For Mn2TeS (C2/m), a volume per atom of 20.34 Å³ is targeted, with a tolerance of 0.01 Å³. The strain along [001] under uniaxial stress is varied, and each setting is calculated with SevenNet-0 in SevenNet. Runs could be carried out at -2.4, -1.6, -0.8 and 0 % and at no other setting.

At 0 %, the result is 20.52 Å³. The value obtained so far was too high. It is known that stretching a crystal usually gives it more volume. The next run therefore used -0.8 %, on the side this points to. It gave 20.47 Å³. The last two runs suggest, by a linear estimate, a setting of about -2.88 %. The closest available one is -2.4 %. It gives 20.34 Å³. This value is within the tolerance. The search ends after three runs.